A formation energy of −1.257 eV/atom, to within 0.030 eV/atom, is wanted from among 9 crystals of space group P-3m1 that contain selenium. The formation energy is worked out in CP2K 2026.2 with LDA, one crystal at a time.

Known in advance for every candidate is its mean atomic mass, given here.

```
candidate	mean atomic mass (u)
Cd5HgSe6	103.04
SnSeS	76.58
TiSnSe4	80.41
GaInSe2	85.62
VTeSe	85.84
Sc2Se3	65.37
ZrTiSe4	75.83
Zn3Se2S	64.36
Cd3Se2S	87.87
```

In earlier results for crystals of space group P-3m1 that contain selenium, the formation energy was mostly higher where the mean atomic mass was higher. This rule, limited to crystals of space group P-3m1 that contain selenium, informs the selection.

The first candidate is GaInSe2, with a formation energy of −0.504 eV/atom. Above the target, so the search moves to a lower mean atomic mass. Sc2Se3, with 65.37 u, gives −1.728 eV/atom. Joining the last two points with a straight line gives a mean atomic mass near 73.16 u. ZrTiSe4, with 75.83 u, is nearest among the rest and gives −1.265 eV/atom. The crystal matches the target of −1.257 eV/atom, so no further crystals need checking.